Which of 12 sheets that contain sulfur has an electron affinity of 4.37 eV, within 0.04 eV? The electron affinity is calculated with r2SCAN+D3(BJ) in GPAW 26.7.0, one candidate at a time. The table below gives the mean nearest-neighbour distance of every candidate, taken from earlier calculations.

```json
[
  {"candidate": "GeS2", "form": "2 layers", "mean nearest-neighbour distance (Å)": 2.236},
  {"candidate": "HfS2", "form": "3 layers", "mean nearest-neighbour distance (Å)": 2.542},
  {"candidate": "Hf2SeS3", "form": "single layer", "mean nearest-neighbour distance (Å)": 2.561},
  {"candidate": "MoS2", "form": "3 layers", "mean nearest-neighbour distance (Å)": 2.401},
  {"candidate": "GeSnSe2S2", "form": "single layer", "mean nearest-neighbour distance (Å)": 2.511},
  {"candidate": "ZrHfS4", "form": "single layer", "mean nearest-neighbour distance (Å)": 2.547},
  {"candidate": "SnS2", "form": "single layer", "mean nearest-neighbour distance (Å)": 2.568},
  {"candidate": "Hf2Se3S", "form": "single layer", "mean nearest-neighbour distance (Å)": 2.605},
  {"candidate": "ZnPS3", "form": "single layer", "mean nearest-neighbour distance (Å)": 2.136},
  {"candidate": "GaInSeS", "form": "2 layers", "mean nearest-neighbour distance (Å)": 2.491},
  {"candidate": "ScAgP2S6", "form": "2 layers", "mean nearest-neighbour distance (Å)": 2.161},
  {"candidate": "Hf3Te2Se2S2", "form": "single layer", "mean nearest-neighbour distance (Å)": 2.635}
]
```

For sheets that contain sulfur, earlier results show that the electron affinity is mostly larger where the mean nearest-neighbour distance is larger. This helps in choosing which candidate to try. Hf2Se3S is calculated first. The result is 5.00 eV. The value lies above the target, so the next candidate needs a smaller mean nearest-neighbour distance. MoS2, with 2.401 Å, gives 4.39 eV. That matches the target of 4.37 eV, so this is the crystal sought. The search stops here.